### A crystal with a chosen band gap among crystals that contain cadmium

This entry follows a search among 14 crystals that contain cadmium for a band gap of 2.412 eV, to within 0.060 eV. Each candidate was calculated in turn with HSE06@PBE in GPAW. Structures were relaxed with PBE first, and the properties were then calculated on those fixed structures with a different method. For each candidate the mean atomic mass is already known. It is listed here.

<table>
<tr><th>candidate</th><th>mean atomic mass (u)</th></tr>
<tr><td>ZnCd2S3 (Imm2)</td><td>64.4</td></tr>
<tr><td>CdHSeCl (P6_3mc)</td><td>57.0</td></tr>
<tr><td>MgCdO2 (P4/mmm)</td><td>42.2</td></tr>
<tr><td>Cd6SeS5 (P3m1)</td><td>76.1</td></tr>
<tr><td>Cd4SeS3 (Cm)</td><td>78.1</td></tr>
<tr><td>CdZnS2 (Pmc2_1)</td><td>60.5</td></tr>
<tr><td>Cd2Pb8Te5S5 (Cm)</td><td>134.0</td></tr>
<tr><td>Al2CdSe4 (spinel)</td><td>68.9</td></tr>
<tr><td>Cs2CdPbBr5Cl (P4/mmm)</td><td>102.0</td></tr>
<tr><td>Zn2Cd3TeSe4 (Cm)</td><td>91.1</td></tr>
<tr><td>Mg3Cd3TeS5 (P31m)</td><td>58.2</td></tr>
<tr><td>Cd8Te6SeS (Pmm2)</td><td>111.0</td></tr>
<tr><td>HgCdTe2 (P1)</td><td>142.1</td></tr>
<tr><td>K6CdCl8 (Fm-3m)</td><td>42.0</td></tr>
</table>

The choice is guided by earlier results for crystals that contain cadmium. In these, crystals with a higher mean atomic mass mostly have a smaller band gap.

First in line is Zn2Cd3TeSe4. Its band gap is 1.371 eV. Since the value is too low, the next candidate should have a lower mean atomic mass. That is CdZnS2, at 60.5 u, and it yields 2.443 eV. So this is the crystal we were after, and no further candidates need checking.